## Selecting one of the crystals that contain zinc by its density

To find which of 11 crystals that contain zinc has a density of 5.764 g/cm³ within 0.200 g/cm³, candidates are calculated one at a time with PBEsol in VASP. The candidates and their known mean atomic mass are as follows:

```json
[
  {"candidate": "LiZn4Bi2P (P4/mmm)", "mean atomic mass (u)": 89.7},
  {"candidate": "Hf4ZnAl6Ag (C2/m)", "mean atomic mass (u)": 87.4},
  {"candidate": "Na4Mg3ZnAs4 (I-42m)", "mean atomic mass (u)": 44.2},
  {"candidate": "ZnP2O6 (C2/c)", "mean atomic mass (u)": 24.8},
  {"candidate": "Zn3Hg2Te5 (I-4m2)", "mean atomic mass (u)": 123.5},
  {"candidate": "EuZnCdPd (F-43m)", "mean atomic mass (u)": 109.0},
  {"candidate": "ZnHgO2 (P-4m2)", "mean atomic mass (u)": 74.5},
  {"candidate": "Zn2CdSn3O6 (Cm)", "mean atomic mass (u)": 57.9},
  {"candidate": "Mg3Zn6Cd3Se4S8 (Cm)", "mean atomic mass (u)": 57.3},
  {"candidate": "MgZn3O4 (Pm)", "mean atomic mass (u)": 35.6},
  {"candidate": "Zn7HgTe2S6 (P3m1)", "mean atomic mass (u)": 69.1}
]
```

In earlier results for crystals that contain zinc, mean atomic mass and density have mostly risen together, a higher mean atomic mass going with a higher density. This helps decide which candidate to try.

The search starts with Hf4ZnAl6Ag, whose density comes out as 8.615 g/cm³. That is too high, so a crystal with a lower mean atomic mass comes next: MgZn3O4, whose mean atomic mass is 35.6 u. It gives 4.979 g/cm³. A straight line through the last two results puts the target at a mean atomic mass of about 46.8 u. Among the crystals left, Na4Mg3ZnAs4 comes nearest, at 44.2 u, and gives 3.336 g/cm³. With Na4Mg3ZnAs4, the value moved the wrong way despite the rule of thumb, showing that the mean atomic mass alone does not decide the outcome. The search continues from here. To bring the value up, a crystal with a higher mean atomic mass is chosen: ZnHgO2, at 74.5 u. It gives 8.601 g/cm³. By a linear estimate from the last two results, the target lies near a mean atomic mass of 58.2 u. The closest remaining candidate is Zn2CdSn3O6 (57.9 u), which gives 5.730 g/cm³. This is the crystal the search was looking for, found after five runs.